We seek the biaxial strain in the (001) plane that brings the in-plane stress of ZrSiS (P4/nmm) to -3.486 GPa, within 0.300 GPa, using LDA calculations in GPAW. Runs can be made only at -1, -0.5, +0.5 and +1 %.

The first run is at +1 % and gives 2.836 GPa.

The value is too high. Given that more stretching needs more tensile stress, the appropriate next setting is -0.5 %. The run with -0.5 % gives -1.615 GPa.

The last two runs, joined by a straight line, put the target near -1.13 %. Run at -1 %, the closest available: -3.301 GPa.

This is close enough to the target, and the search ends here after three runs.